Search among crystals of space group Imm2 that contain sulfur for a chosen formation energy

Among 9 crystals of space group Imm2 that contain sulfur, which has a formation energy of -0.2369 eV/atom, within 0.0200 eV/atom? To find out, we calculated the formation energy of one candidate at a time with PBEsol in VASP.

For each candidate, the volume per atom is already known from earlier calculations, as listed below.

| candidate | volume per atom (Å³) |
|---|---|
| Nb2SiS | 15.8 |
| Cu2SiSeS2 | 18.2 |
| Cd7Se6S | 27.7 |
| MgHg2S3 | 24.4 |
| In2Se2S | 27.7 |
| MgCd2S3 | 24.0 |
| MgZn2S3 | 20.3 |
| Nb2GeS | 16.2 |
| ZnHg2Te2S | 29.0 |

Earlier results for crystals of space group Imm2 that contain sulfur show that those with a larger volume per atom mostly have a higher formation energy. We use this to guide the choice of candidates.

We started with Cu2SiSeS2, which gives -0.4315 eV/atom.

The result falls short of the target, which points to a crystal with a larger volume per atom. For MgCd2S3, with 24.0 Å³, the value is -0.8841 eV/atom.

The result for MgCd2S3 moved away from the target, against the rule of thumb, so the volume per atom is not all that matters here. The search continues nonetheless. Since the result is too low, we moved to a larger volume per atom and calculated ZnHg2Te2S (29.0 Å³), obtaining -0.2420 eV/atom.

That matches the target of -0.2369 eV/atom, so this is the crystal sought, found after three runs.